Among 12 crystals that contain sulfur, one with a band gap of 3.1 eV, within 0.1 eV, is sought. Calculations use HSE06 in VASP 6.6.1, one candidate per run. Structural relaxation was done separately, with PBE, prior to these calculations. Known mean atomic mass for all candidates:

```
candidate        structure  mean atomic mass (u)
Zn5TeSe2S2           I-4m2                  67.7
Zn2SeS               P-4m2                  60.4
TiSn3TeS7              R3m                  63.0
Na2LaLuS4             C2/m                  61.0
CeSO          half-Heusler                  62.7
Mg2Zn2SeS3              Pm                  44.3
Zn2SeS                Ima2                  60.4
In2CuAgSe2S2            C2                  77.9
NdS              rock salt                  88.2
Zr4SN4O                 Cm                  46.9
SnPb6S7               R-3m                 113.3
MgMnS2                  Cm                  35.8
```

The choice of candidate follows a trend seen in earlier results for crystals that contain sulfur. There, a higher mean atomic mass mostly comes with a smaller band gap. TiSn3TeS7 is calculated first. Its band gap is 0.5 eV. The result is below the target, so the next candidate has a lower mean atomic mass: Mg2Zn2SeS3, at 44.3 u. It gives 3.1 eV. Result accepted: Mg2Zn2SeS3, with 3.1 eV. This meets the target of 3.1 eV after two runs.